Which strain along [010] under uniaxial stress brings the band gap of ZrCl4 (P2/c) to a set value

Using r2SCAN in Quantum ESPRESSO, we calculate the band gap of ZrCl4 (P2/c) at several values of the strain along [010] under uniaxial stress until it reaches 3.88 eV, within 0.01 eV. The calculations use crystal structures that had already been relaxed with another method, PBE+D3(BJ). Here the available settings are -4.5, -3, -1.5 and 0 %, and results exist for no others.

A first calculation at 0 % yields 4.03 eV. We started at one end of the available settings, and the value there is too high. Only the settings on the opposite side can help, so the next run uses -3 % and yields 3.93 eV. Drawing a straight line through the last two results, we expect the target near -4.5 %. We therefore run at -4.5 %, the closest available setting, and obtain 3.88 eV. The result agrees with 3.88 eV to within the tolerance, and no further runs are needed.

In order of execution, the runs just described are summarised below.

```
strain (%)  band gap (eV)
0                    4.03
-3                   3.93
-4.5                 3.88
```